For Al2Ga2AsP3 (Pm), the strain along [100] under uniaxial stress is varied until the uniaxial stress comes to −2.17 GPa within 0.20 GPa. Method: GFN1-xTB, program: tblite. Calculations can be carried out at -1.6, -0.8, +0.8 and +1.6 % and at no other settings.

A first run at +0.8 % gives 1.00 GPa. Result so far: too high. It is known that more stretching needs more tensile stress. Accordingly, −1.6 % was run next and gave −2.05 GPa. This is within the tolerance, and the search ends.